The question now is which of 13 magnesium vacancies has a defect formation energy of 6.76 eV, to within 0.30 eV. I calculate the defect formation energy with PBE in VASP, one candidate at a time. The table below lists the outward shift of the neighbours of every candidate, taken from earlier calculations.

```
candidate,crystal structure,defect,mean outward shift of neighbours (Å)
Mg14AlBi,P-6m2,"Mg vacancy (next to 2 Al and 10 Mg), cell of 31 atoms",-0.053
Mg3Zn4O7,R3m,"Mg vacancy (site 2 of 3), cell of 41 atoms",0.327
Mg3Zn5O8,Pm,"Mg vacancy (site 3 of 3), cell of 31 atoms",0.265
MgZnCdO3,P3m1,"Mg vacancy, cell of 23 atoms",0.257
Mg14HfSn,Amm2,"Mg vacancy (site 7 of 7), cell of 31 atoms",-0.018
MgAl2O4,spinel,"Mg vacancy, cell of 27 atoms",0.111
MgCl2,P4_2/mnm,"Mg vacancy, −1% biaxial strain in the (001) plane, cell of 23 atoms",0.065
CaMg4Hf,P-6m2,"Mg vacancy (site 2 of 3), cell of 35 atoms",-0.104
Mg6SbAs3,Cm,"Mg vacancy (site 6 of 6), cell of 29 atoms",0.046
Mg5ZnO6,P2/m,"Mg vacancy (site 2 of 3), cell of 23 atoms",0.111
Mg6ZnCdO8,P4/mmm,"Mg vacancy (site 1 of 3), cell of 31 atoms",0.161
Mg5In,P-62m,"Mg vacancy (next to 3 In and 9 Mg), cell of 35 atoms",-0.035
Mg5Au,R32,"Mg vacancy (next to 2 Au and 10 Mg), cell of 23 atoms",-0.051
```

Earlier results tell me that, for magnesium vacancies, the defect formation energy mostly follows the outward shift of the neighbours. This guides which candidate I try next.

My first choice is the Mg vacancy in MgZnCdO3, with a result of 7.98 eV. That is too high, so I turn to a crystal with a smaller outward shift of the neighbours: the Mg vacancy in Mg6ZnCdO8, at 0.161 Å. It gives 6.97 eV. The result lies within the tolerance of the target, which makes this the crystal I wanted.